Task: find the thickness of a film with (10-10) faces at which CrSb (NiAs type) has a net spin moment per atom of 1.40 μB ± 0.01 μB, using LDA in CP2K. Geometries come from an earlier relaxation with PBEsol. Only 3.4, 6.8, 10.3 and 13.7 Å are available as settings for the runs.

The run at 6.8 Å comes first and returns 1.49 μB. The value is too high, and with only one run the direction is open, so a second run is made at 3.4 Å. Result: 1.58 μB. The result moved in the wrong direction. Going to the other side, at 13.7 Å, gives 1.41 μB. The result is close enough to 1.40 μB, and the search ends here.